### Finding a target ionisation energy among films with (0001) faces

Among 16 films with (0001) faces, the search looks for one with an ionisation energy of 4.89 eV (within 0.20 eV). Each candidate is calculated separately with PBE in GPAW. Previous calculations provide the band gap of each candidate. They are summarised in the table below.

\begin{tabular}{lrrr}
\hline
candidate & crystal structure & film & band gap (eV) \\
\hline
ScIn3O6(0001) & – & 10 Å, Sc at the surface & 1.9 \\
GaIn3O6(0001) & – & 10 Å, Ga at the surface & 1.6 \\
MgO(0001) & P6\_3/mmc & 12.7 Å & 3.3 \\
In2Rh4S9(0001) & – & 8 Å, In at the surface & 1.0 \\
Si15P2N18(0001) & – & 7 Å, P at the surface & 1.5 \\
Ge3N4(0001) & – & 8 Å, N at the surface & 0.7 \\
In2S3(0001) & R-3c & 11.9 Å & 0.9 \\
SiO2(0001) & – & 9 Å, O at the surface & 3.7 \\
SnO2(0001) & P3\_221 & 12.8 Å & 1.5 \\
Na3P(0001) & P6\_3/mmc & 13.3 Å & 0.5 \\
ScInO3(0001) & R-3 & 9.7 Å & 2.8 \\
Si(0001) & P6\_3/mmc & 6.4 Å, H-capped & 1.2 \\
MgSnO3(0001) & – & 10 Å, Mg at the surface & 2.8 \\
Rh2S3(0001) & – & 8 Å, Rh at the surface & 0.2 \\
TiC(0001) & P6\_3/mmc & 8.6 Å & 0.4 \\
Li3Bi(0001) & P6\_3/mmc & 4.3 Å & 0.9 \\
\hline
\end{tabular}

Within films with (0001) faces, previous results show a link between the two properties: a larger band gap mostly means a higher ionisation energy. The next candidate is chosen with this in mind.

SiO2(0001) is calculated first, with a result of 8.37 eV.

That is above the target. The next candidate therefore has a smaller band gap: Si(0001), at 1.2 eV, which gives 4.78 eV.

It matches the target of 4.89 eV, so the search ends here.